At which strain along [001] under uniaxial stress does the density of W2C (Pbcn) reach 17.042 g/cm³, within 0.010 g/cm³? We answer this with PBEsol calculations in VASP. The available settings are -1.6, -0.8, 0, +0.8 and +1.6 %. Runs at any other setting are not possible.

Our first calculation is at +0.8 %. It yields 16.984 g/cm³. The last run gives a value that is too low. The next setting follows from the fact that stretching a crystal usually lowers its density. It is −0.8 %, and it gives 17.093 g/cm³. A linear estimate puts the target at about −0.05 %. We choose the nearest setting, 0 %. The run gives 17.039 g/cm³. This meets the target. At 0 %, the value is 17.039 g/cm³. The search took three runs.